Tuning the volume per atom of MoAsBr (R3m) by pressure

For MoAsBr (R3m) I looked for the pressure that gives a volume per atom of 18.906 Å³, accepting a deviation of up to 0.030 Å³. The calculations were done with LDA in CP2K 2026.2. Only the following settings can be run: 0, 0.5, 1 and 2 GPa.

The first run, at 0.5 GPa, gives 19.075 Å³.
The value so far is too high. Since pressure lowers the volume per atom, I moved to 1 GPa, which gave 18.922 Å³.
That meets the target within tolerance. I ended the search after two runs.